### Search over biaxial strain in the (001) plane for a chosen minimum optical phonon frequency of CaSi (Cmcm)

I want the biaxial strain in the (001) plane that brings the minimum optical phonon frequency of CaSi (Cmcm) to 148.0 cm⁻¹, within 1.0 cm⁻¹, and I find it through PBEsol calculations in the unnamed plane-wave code. The workflow only runs at a fixed set of settings, so I can choose among -0.8, 0, +0.8 and +1.6 % and no other values.

I start at 0 %, which gives 150.9 cm⁻¹. That is too high, and one run does not tell me which way to go, so I make a second run at +0.8 %. It gives 145.6 cm⁻¹. No setting meets the target. Settings 0 % and +0.8 % are neighbours, and 148.0 cm⁻¹ falls between their results, yet both miss by more than the tolerance. I report +0.8 % as the closest, at 145.6 cm⁻¹, and note that linear interpolation puts the target near +0.44 %.